Here we search for one setting. What share of Zr replaced by Pd brings the density of ZrCu (CsCl type) to 9.08 g/cm³? We accept any result within 0.20 g/cm³. The runs use VASP 6.6.1 with PBEsol. The answer must come from the settings we can actually run. Those are 0, 25, 50, 75 and 100 %, and only those.

Our starting point is 75 %. There the value is 10.01 g/cm³.
That is too high. One run does not tell us which way to go. So we make a second run, at 100 %. It gives 10.85 g/cm³.
Draw a straight line through the last two runs. It reaches the target at about 47 %. The nearest available setting is 50 %. It gives 9.14 g/cm³.
That is within the tolerance, so the search ends.